At which pressure does the isotopically pure lattice thermal conductivity at 300 K of SrF2 (fluorite) come to 16 W/(m K), within 1 W/(m K)? This is answered with calculations using PBEsol in GPAW. The choice is limited to 0, 5, 10, 15 and 20 GPa, because runs were possible only at these settings.

We start at 0 GPa, which gives 8 W/(m K).

With the first run at the limit of the range and its value too low, only the settings on the far side were left to try. 10 GPa came next and gave 24 W/(m K).

From a straight line through the last two runs, the target should be reached near 5.0 GPa. The run at 5 GPa, the nearest available setting, gives 16 W/(m K).

The difference from the target is within the tolerance, and the search was complete after three runs.

The table below lists all runs described above, in the order in which they were made.

```
pressure (GPa),"lattice thermal conductivity at 300 K, single isotopes (W/(m K))"
0,8
10,24
5,16
```